Which of 9 crystals of space group P3m1 that contain silver has a density of states near the Fermi level of 0.883 states/eV per atom, to within 0.030 states/eV per atom? To find out, the density of states near the Fermi level is calculated for one candidate at a time with LDA in VASP. Earlier calculations already give the volume per atom of each candidate, as the table below shows.

| candidate | volume per atom (Å³) |
|---|---|
| Ag2RhIr | 14.8 |
| InCuAgSn | 20.1 |
| CoCuAgIr | 13.0 |
| Al3CuAg | 15.6 |
| InAgAu3 | 19.3 |
| AgRh | 14.6 |
| InCuAg | 16.0 |
| InNiAg | 15.1 |
| TiAl2Ag | 15.8 |

Previous results for crystals of space group P3m1 that contain silver suggest a useful rule: where the volume per atom is larger, the density of states near the Fermi level is mostly lower. The search makes use of this.

For InAgAu3, the first crystal calculated, the density of states near the Fermi level is 0.322 states/eV per atom.

Since the value is below the target, a crystal with a smaller volume per atom comes next. Al3CuAg, whose volume per atom is 15.6 Å³, yields 0.275 states/eV per atom.

Contrary to the rule of thumb, Al3CuAg takes us further from the target, a reminder that the volume per atom is not the whole story. We carry on. Since the value is below the target, a crystal with a smaller volume per atom comes next. CoCuAgIr, whose volume per atom is 13.0 Å³, yields 1.039 states/eV per atom.

The last result is too high. Going to a larger volume per atom means Ag2RhIr, with 14.8 Å³, and its result is 0.872 states/eV per atom.

That settles it: this is the crystal that meets the target of 0.883 states/eV per atom.